## Which biaxial strain in the (001) plane gives MgZn6O7 (Imm2) the wanted mean nearest-neighbour distance

The question is at which biaxial strain in the (001) plane the mean nearest-neighbour distance of MgZn6O7 (Imm2) reaches 2.003 Å, within 0.001 Å. I answered it with MACE-MPA-0 calculations in MACE. The setup allows runs at 0, +1, +2 and +3 % and at no other settings.

At +3 %, the first run gives 2.010 Å. The value so far is too high. Since stretching a crystal usually moves its atoms apart, the next run was +1 %, which gave 2.003 Å. This meets the target of 2.003 Å within the tolerance, and the search stops after two runs.